My goal was a volume per atom of 11.91 Å³ for CoNiSi2 (Pmn2_1), within 0.01 Å³, by adjusting the biaxial strain in the (100) plane. I did the calculations in VASP at the PBE level. I can't choose the setting freely. The runs can be done at -2, -1, 0, +1 and +2 % and at no other values.

My first run, at 0 %, gave 11.96 Å³.

The value so far was too high. Since stretching a crystal usually gives it more volume, I knew which side to go to, and the next run at -1 % gave 11.93 Å³.

The last two runs, joined by a straight line, point to about -1.7 %. I went with -2 %, the closest I could do, which gave 11.90 Å³.

This is close enough to 11.91 Å³, and the search ended with that run.